Using MACE with MACE-MPA-0, I looked for the share of S replaced by As at which the lattice parameter a of KCrP2S7 (C2) came to 8.663 Å, allowing a deviation of 0.003 Å. The set of settings open to calculation was 0, 4.76, 7.14 and 14.29 %, and nothing else.

Starting at 7.14 %, I got 8.640 Å.

The value was below the target, but a single run gave no direction, so I tried 0 % as well. That gave 8.605 Å.

Drawing a straight line through the last two results put the target at roughly 11.8 %, so I ran the closest available setting, 14.29 %. It gave 8.662 Å.

With that run inside the tolerance, the search was complete after three runs.

Here are all the runs described above, in the order I ran them:

```
share replaced (%)  a (Å)
7.14                8.640
0                   8.605
14.29               8.662
```